Among 13 films with (001) faces that contain phosphorus, find one with a work function of 5.178 eV (tolerance 0.050 eV). Calculations: PBEsol in VASP, one candidate per run.

Earlier calculations give the mean nearest-neighbour distance of each candidate:

```json
[
  {"candidate": "Ga2AsP(001)", "crystal structure": "C2/m", "film": "13.4 Å", "mean nearest-neighbour distance (Å)": 2.382},
  {"candidate": "Fe5B3P2(001)", "crystal structure": "–", "film": "7 Å, P at the surface", "mean nearest-neighbour distance (Å)": 2.012},
  {"candidate": "InP(001)", "crystal structure": "rock salt", "film": "16.4 Å", "mean nearest-neighbour distance (Å)": 2.697},
  {"candidate": "AgP2(001)", "crystal structure": "P2_1/c", "film": "3.6 Å", "mean nearest-neighbour distance (Å)": 2.234},
  {"candidate": "MoP4(001)", "crystal structure": "C2/c", "film": "8.1 Å", "mean nearest-neighbour distance (Å)": 2.218},
  {"candidate": "SrSnP(001)", "crystal structure": "–", "film": "9 Å, Sn at the surface", "mean nearest-neighbour distance (Å)": 2.620},
  {"candidate": "GdP(001)", "crystal structure": "–", "film": "8 Å, Gd at the surface", "mean nearest-neighbour distance (Å)": 2.791},
  {"candidate": "CuP2(001)", "crystal structure": "P2_1/c", "film": "6.8 Å", "mean nearest-neighbour distance (Å)": 2.199},
  {"candidate": "WP(001)", "crystal structure": "Pnma", "film": "9.3 Å", "mean nearest-neighbour distance (Å)": 2.437},
  {"candidate": "GaAlP2(001)", "crystal structure": "Pmmn", "film": "7.2 Å", "mean nearest-neighbour distance (Å)": 2.435},
  {"candidate": "GdY2P3(001)", "crystal structure": "–", "film": "8 Å, Y at the surface", "mean nearest-neighbour distance (Å)": 2.778},
  {"candidate": "SrSiP(001)", "crystal structure": "–", "film": "9 Å, Si at the surface", "mean nearest-neighbour distance (Å)": 2.397},
  {"candidate": "TaP4(001)", "crystal structure": "C2/c", "film": "8.3 Å", "mean nearest-neighbour distance (Å)": 2.238}
]
```

Going by past results for films with (001) faces that contain phosphorus, those with a larger mean nearest-neighbour distance mostly show a smaller work function, and the candidate is chosen accordingly. First up: WP(001), giving 4.891 eV. Too low. A smaller mean nearest-neighbour distance should help, so the next candidate is TaP4(001), with a mean nearest-neighbour distance of 2.238 Å. It gives 4.958 eV. As the value fell short of the target, CuP2(001), whose mean nearest-neighbour distance is smaller at 2.199 Å, was calculated next and gave 5.257 eV. Too high. A larger mean nearest-neighbour distance should help, so AgP2(001) (2.234 Å) comes next and yields 5.148 eV. That is the one, so no further candidates need to be checked.